This page records a search for the strain along [001] under uniaxial stress that gives HfNbPb2O6 (P4/mmm) a mean nearest-neighbour distance of 2.2240 Å, within 0.0005 Å. All runs were made with MACE-MPA-0 in MACE. Only the settings -1, -0.5, 0, +0.5 and +1 % can be used for the runs.

At 0 %, a value of 2.2307 Å is found in the first run. Because stretching a crystal usually moves its atoms apart, a value that is too high indicates on which side the next setting should lie. The setting -0.5 % was taken and yielded 2.2275 Å. Linear estimation from the last two runs points to about -1.05 %, so -1 % is used as the nearest setting. This yields 2.2242 Å. The result lies close enough to the target, and no further runs are needed. In total, three runs were made.